Selecting from crystals that contain phosphorus by longitudinal speed of sound

Which of 12 crystals that contain phosphorus has a longitudinal speed of sound of 6.4 km/s, within 0.1 km/s? The longitudinal speed of sound is calculated with PBEsol in the unnamed plane-wave code, one candidate at a time. The mean atomic mass of each candidate is already known:

```
candidate        structure  mean atomic mass (u)
HfRhP         half-Heusler                 104.1
Al5GaAs3P3            P3m1                  43.5
Ga7Sb2As2P3            R3m                  69.6
AlGa3Sb3P             Pmm2                  79.1
AlTlAsP               Pmm2                  84.3
CuSi2P3               Imm2                  35.4
BaSrCd4P4             C2/m                  79.8
GaIn3P4                 Cm                  67.3
MoP              NiAs type                  63.5
Ni3Sn2P2              R-3m                  67.9
Ga4Cu2P2Se3S            C2                  61.4
Al2Ga4As3P3           P3m1                  54.2
```

The choice is guided by earlier results for crystals that contain phosphorus: where the mean atomic mass is higher, the longitudinal speed of sound is mostly lower.

1. The search starts with BaSrCd4P4, which gives 4.4 km/s.
2. To bring the value up, Al5GaAs3P3 follows, whose mean atomic mass of 43.5 u is lower. Result: 6.4 km/s.

With this result the search is complete: this crystal meets 6.4 km/s.